Finding the share of Ni replaced by Pt at which CoNi3 (Cu3Au type) reaches a target net spin moment per atom

At which share of Ni replaced by Pt does the net spin moment per atom of CoNi3 (Cu3Au type) reach 0.87 μB, within 0.01 μB? I answer this with PBEsol calculations in the unnamed code. I can run calculations only at the following settings: 0, 16.7, 66.7, 83.3 and 100 %.

Starting at 83.3 %, I get 0.79 μB.

That is too low, and one run does not show which way to go, so I try 66.7 %. It gives 0.87 μB.

This result lies within the tolerance of the target, and I stop after two runs.